Target: a minimum direct gap of 4.81 eV for MgO (rock salt), within 0.01 eV. Parameter: pressure. Method: PBEsol in Quantum ESPRESSO 7.5. Permitted settings for the runs: 0, 1.5, 3 and 4.5 GPa.

Run 1 at 4.5 GPa gives 4.90 eV.

Run 1 was made at an extreme setting. Its result exceeds the target, which leaves the settings on one side as the only candidates. 3 GPa follows and yields 4.81 eV.

The deviation from the target is within the tolerance, which ends the search.